I have 8 crystals that contain tin to choose from and want one with a Debye temperature of 448.0 K, within 10.0 K. The Debye temperature is calculated with PBEsol in the unnamed code, candidate by candidate. The following list shows the mean atomic mass of all candidates, which is available before the search begins.

| candidate | structure | mean atomic mass (u) |
|---|---|---|
| HfSnS4 | I-4 | 71 |
| V6AlSn | Pm-3 | 56 |
| Si2GeSnO8 | P1 | 31 |
| Ba4Zr3SnO12 | P4/mmm | 57 |
| Si4Sn | C2/m | 46 |
| InSn | NiAs type | 117 |
| Sc4Au4Ge3Sn | P-43m | 109 |
| GeSn2C | P3m1 | 81 |

I choose the next candidate using a trend from earlier results: in crystals that contain tin, a higher mean atomic mass mostly comes with a lower Debye temperature. My first calculation is for GeSn2C, and it gives 271.2 K. That is too low, so I turn to a crystal with a lower mean atomic mass: Si4Sn, whose mean atomic mass is 46 u. It gives 446.1 K. With this crystal I have found the one with 448.0 K, after two runs in all.